## Finding the biaxial strain in the (001) plane that gives MgZnSe2 (P-4m2) the wanted volume per atom

The question is at which biaxial strain in the (001) plane the volume per atom of MgZnSe2 (P-4m2) reaches 24.517 Å³, within 0.020 Å³. We answer it with PBEsol calculations in Quantum ESPRESSO. Runs exist for 0, +0.75, +1.5 and +2.25 %. Those are the only settings we can pick from.

Starting at 0 %, the result is 24.172 Å³.

The current value is too low. It is known that stretching a crystal usually gives it more volume. Following that, the next setting is +1.5 %, with a result of 24.419 Å³.

A linear estimate from the last two points puts the target near +2.10 %. So we go to +2.25 %, the closest available setting, and get 24.529 Å³.

This is close enough to the target of 24.517 Å³, and we can stop.